**Solution: tuning the density of ZrHfPb2O6 (Pmm2) through the strain along [001] under uniaxial stress**

Problem: at which strain along [001] under uniaxial stress does the density of ZrHfPb2O6 (Pmm2) reach 8.618 g/cm³, within 0.006 g/cm³? I answer this with CHGNet 0.3.0 calculations in the chgnet package. I can only carry out calculations at -1.6, -0.8, 0, +0.8 and +1.6 % and at no other setting.

My first calculation is at 0 %, and the result is 8.676 g/cm³.

So far the value is too high. From physics, stretching a crystal usually lowers its density. I therefore continue with +1.6 %, and the result is 8.621 g/cm³.

The result lies within the tolerance, and I end the search.